The aim is to find the strain along [110] under uniaxial stress at which SrC2 (I4/mmm) has a volume per atom of 18.13 Å³, to within 0.03 Å³. Each trial setting is calculated with PBEsol using Quantum ESPRESSO 7.5. Runs are available at -2, -1, 0, +1 and +2 % and at no other settings.

The first run, at −1 %, gives 18.27 Å³.

The value obtained so far is too high. Since stretching a crystal usually gives it more volume, the next run uses −2 %, which gives 18.14 Å³. This is within the tolerance, so the search is complete.